Using GPAW with PBE+D3(BJ), a series of runs for Al2O3 (R-3c) was made to locate the biaxial strain in the (0001) plane that gives a density of 3.931 g/cm³ to within 0.004 g/cm³. Only the settings -0.5, 0, +0.5 and +1 % were accessible in the calculations.

The first run, at +1 %, gives 3.845 g/cm³. So far the result is too low, and stretching a crystal usually lowers its density. The search therefore moves to +0.5 %, where the value is 3.873 g/cm³. Joining the last two runs by a straight line gives an estimate of about -0.54 %, and the closest setting that can be used, -0.5 %, gives 3.932 g/cm³. The result meets the target of 3.931 g/cm³ within the tolerance, which ends the search.